The question was at which biaxial strain in the (001) plane the mean nearest-neighbour distance of NaLaZr2O6 (Imm2) comes to 2.1487 Å, within 0.0007 Å. We answered it with PBEsol calculations in the unnamed plane-wave code. The calculations are limited to 0, +1.2, +2.4 and +3.6 %.

The starting point was 0 %, which gave 2.1389 Å. So far the result is too low. It is known that stretching a crystal usually moves its atoms apart. The search therefore moves to +1.2 %. There the value is 2.1442 Å.

A straight line through the last two runs reaches the target at about +2.2 %. The nearest available setting is +2.4 %, which gave 2.1487 Å. This lies within the tolerance of the target value. No further runs are needed.